### Exercise: the share of Ge replaced by Si that gives PdGe (Pnma) a chosen lattice parameter c

Exercise: at which share of Ge replaced by Si does the lattice parameter c of PdGe (Pnma) reach 6.152 Å, within 0.007 Å? Calculations with PET-OMAD-S in UPET answer this. Runs are possible only at 0, 25, 50, 75 and 100 %.

Start at 0 %: the result is 6.209 Å. Since the first run sat at the end of the range and came out too high, the search can move in one direction only. Step: 25 %, giving 6.197 Å. The last step pointed the right way but stopped short. At 75 %, further on, the result is 6.136 Å. Between 25 % and 75 % the result crosses the target, so the next setting is 50 %. It gives 6.173 Å. Neither 50 % nor 75 % is within the tolerance, although 6.152 Å lies between their results. Of the two, 75 % is closer, with 6.136 Å. Straight-line interpolation puts the target at about 64 %.

The following table summarizes every run described above, in order.

```
share replaced (%),c (Å)
0,6.209
25,6.197
75,6.136
50,6.173
```